Selecting a crystal with a target ionisation energy from films that contain arsenic

We searched 11 films that contain arsenic for a crystal whose ionisation energy equals 5.873 eV to within 0.060 eV, calculating one candidate at a time with PBE0@PBE in GPAW. All crystal structures had been relaxed with PBE before these calculations. The band gap of each candidate, known from earlier calculations, is listed below.

```
candidate,crystal structure,film,band gap (eV)
Na2LiGaAs2(110),Cmce,4.6 Å,2.105
Al2Ga3As5(100),Imm2,6.1 Å,1.552
Ga5AsP4(010),Cm,7.9 Å,2.587
Al4GaAs2P3(100),Imm2,4.0 Å,3.494
Al6Ga4Sb5As5(100),–,"8 Å, Sb at the surface",1.794
AlAs(110),–,"10 Å, As at the surface",2.056
Ga3AlAs4(11-20),P3m1,8.1 Å,2.680
K2Sn2SbAs(11-20),P3m1,6.5 Å,1.406
GaAs(10-10),wurtzite,14.0 Å,2.008
CaCd2As2(11-20),P-3m1,6.7 Å,1.341
GaAlAs2(11-20),–,"10 Å, As at the surface",2.083
```

Earlier results for films that contain arsenic showed that those with a larger band gap mostly had a higher ionisation energy. This guided the choice of candidates.

The first candidate was K2Sn2SbAs(11-20), for which the ionisation energy came out as 3.875 eV. As the last result was too low, the search moved to a larger band gap and took Ga3AlAs4(11-20) (2.680 eV), giving 5.977 eV. Fitting a straight line to the last two points gave a band gap of roughly 2.617 eV for the target. The candidate nearest to this, Ga5AsP4(010) (2.587 eV), gave 6.032 eV. Contrary to the expected trend, Ga5AsP4(010) gave a value further from the target, which showed that the band gap was not the sole factor. The search was continued. As the last result was too high, the search moved to a smaller band gap and took GaAlAs2(11-20) (2.083 eV), giving 5.873 eV. With this result, the crystal that was looked for had been found.